**Finding the biaxial strain in the (0001) plane at which K2BaMgP2O8 (P-3m1) attains a chosen density**

I sought the biaxial strain in the (0001) plane at which the density of K2BaMgP2O8 (P-3m1) reaches 3.910 g/cm³ within 0.006 g/cm³, using PBEsol calculations in Quantum ESPRESSO 7.5. Calculations can be carried out only at the following settings: -1.5, -1, -0.5 and 0 %.

The first run, at 0 %, gave 3.891 g/cm³. It is known that stretching a crystal usually lowers its density. As my value so far was too low, I moved to -0.5 %, where the calculation gave 3.922 g/cm³. Neither -0.5 % nor 0 % brought the result within the tolerance, although these adjacent settings bracket the target of 3.910 g/cm³. The best of the two is -0.5 %, at 3.922 g/cm³. By linear interpolation, the target would be met at approximately -0.31 %.